I want to find the strain along [100] under uniaxial stress at which Al2GaInN4 (I-4) has a volume per atom of 11.791 Å³, to within 0.008 Å³. The runs use r2SCAN+D3(BJ)-ATM in the unnamed plane-wave code. The setup allows runs at -2.4, -1.2, 0, +1.2 and +2.4 %, with no settings in between or beyond these.

First run: at 0 %, the value is 11.704 Å³.

So far the result is too low. It is known that stretching a crystal usually gives it more volume. That points to +2.4 % as the next setting, and it gives 11.786 Å³. The target of 11.791 Å³ is now met within the tolerance, so the search ends after two runs.